### Searching crystals of space group P3m1 for a target minimum direct gap

The search covers 13 crystals of space group P3m1. The goal is a minimum direct gap of 1.4 eV, within 0.1 eV. Each candidate is calculated in turn with revPBE in ABINIT. The crystal structures used here were relaxed beforehand with PBE.

The mean atomic mass of each candidate is already known:

| candidate | mean atomic mass (u) |
|---|---|
| InAlN2 | 42 |
| ScAlN2 | 25 |
| CdPbSe2 | 119 |
| AlGa2N3 | 35 |
| Al2GaAsP2 | 43 |
| AlGa2P3 | 43 |
| AlGa2As3 | 65 |
| CdPbTe2 | 144 |
| YAlN2 | 36 |
| AlGa5As5P | 65 |
| YAl2GaN4 | 34 |
| CdPbS2 | 96 |
| Mg3Zn2CdSe6 | 66 |

Earlier results for crystals of space group P3m1 show that a higher mean atomic mass mostly goes with a smaller minimum direct gap. This guides the choice among the candidates.

YAl2GaN4 goes first and gives 2.4 eV.

This is above the target. A candidate with a higher mean atomic mass is needed, and Mg3Zn2CdSe6 (66 u) is chosen. It gives 1.3 eV.

This crystal meets the target of 1.4 eV. The search stops here.